# Which of the crystals of three elements has the wanted maximum zone-centre phonon frequency without LO shift

The question is which of 10 crystals of three elements reaches a maximum zone-centre phonon frequency without LO shift of 377 cm⁻¹ within 20 cm⁻¹. Each candidate gets its own SevenNet-l3i5 calculation in SevenNet 0.13.0. The mean nearest-neighbour distance of each candidate is known from earlier calculations:

```
candidate            mean nearest-neighbour distance (Å)
Ta2Al3Rh (P6_3/mmc)                               2.6367
CoNiCu2 (P4mm)                                    2.4862
VWN2 (P4/mmm)                                     2.1270
AlNi5As (P4/mmm)                                  2.4097
TaSiC2 (P-4m2)                                    1.9687
KTlI2 (P-3m1)                                     3.5758
NbTeF2 (P4/mmm)                                   2.2383
MoSiGe (P4/mmm)                                   2.6468
Lu3TaO7 (Cmmm)                                    2.0792
Al8Co3Ni5 (Pmmm)                                  2.4792
```

In earlier results for crystals of three elements, the mean nearest-neighbour distance and the maximum zone-centre phonon frequency without LO shift mostly move in opposite directions, with a larger mean nearest-neighbour distance usually meaning a lower maximum zone-centre phonon frequency without LO shift. This guides my choice. I start with TaSiC2, which gives 724 cm⁻¹. Too high, so I move to a larger mean nearest-neighbour distance and pick MoSiGe (2.6468 Å). The result is 412 cm⁻¹. To bring the value down I go to a larger mean nearest-neighbour distance: KTlI2 at 3.5758 Å gives 100 cm⁻¹. This entry ends the search. Judging by the computed values and the rule I followed, the target crystal would need a mean nearest-neighbour distance from 2.6468 Å to 3.5758 Å. I could not find an untried candidate within those bounds. Of all results, MoSiGe's 412 cm⁻¹ was the closest.